The share of Cd replaced by Mg at which ZnCd4Se2S3 (Imm2) reaches a given effective electron mass

The runs below search for the share of Cd replaced by Mg that gives ZnCd4Se2S3 (Imm2) an effective electron mass of 0.13 mₑ, allowing 0.01 mₑ either way. They were done with r2SCAN in GPAW 26.7.0. Within this data set, results can only be looked up at 0, 37.5, 50, 87.5 and 100 %.

A first run is made at 87.5 %. It gives 0.23 mₑ. The result lies above the target. To learn which way to go, a second run is made at 100 %, giving 0.24 mₑ. This step went the wrong way. Trying 37.5 %, on the other side, gives 0.18 mₑ. The direction was right, but the step was too short. The next run, at 0 %, gives 0.13 mₑ. Since this falls within the tolerance, the search is complete.